The question addressed here is what biaxial strain in the (001) plane gives AlP (zinc blende) a minimum optical phonon frequency of 450.1 cm⁻¹, allowing a deviation of 0.9 cm⁻¹. It is answered by calculations with PBE+D3(BJ) in CP2K. Only the following settings can be computed: -1.6, -0.8, +0.8 and +1.6 %.

Starting at +0.8 %, the calculation returns 441.3 cm⁻¹. The result lies too low, and one run alone does not indicate the direction of change. A second calculation at +1.6 % yields 435.5 cm⁻¹. According to a straight line through the last two values, the target should be met at roughly -0.41 %. The run at -0.8 %, the nearest setting available, gives 450.3 cm⁻¹. This value meets the target within the tolerance, and the search is therefore complete.

All of the runs discussed so far are collected in the table below, in chronological order.

```
strain (%),min. optical phonon at Γ (cm⁻¹)
0.8,441.3
1.6,435.5
-0.8,450.3
```